In this exercise we ask at which pressure the density of ZrTiN2 (P4/mmm) reaches 6.58 g/cm³, within 0.01 g/cm³. We answer it with PBEsol calculations in Quantum ESPRESSO. Keep in mind that results can be obtained for 0, 2, 4 and 8 GPa only, so those are the settings we can check.

Our first try is at 0 GPa, and it comes out at 6.49 g/cm³. So far the result is too low. Here it helps that pressure raises the density. Following that, we move to 2 GPa, which gives 6.54 g/cm³. A straight line through the last two runs reaches the target at about 3.6 GPa. The nearest available setting is 4 GPa, and it gives 6.58 g/cm³. This is within the tolerance, so the search ends here.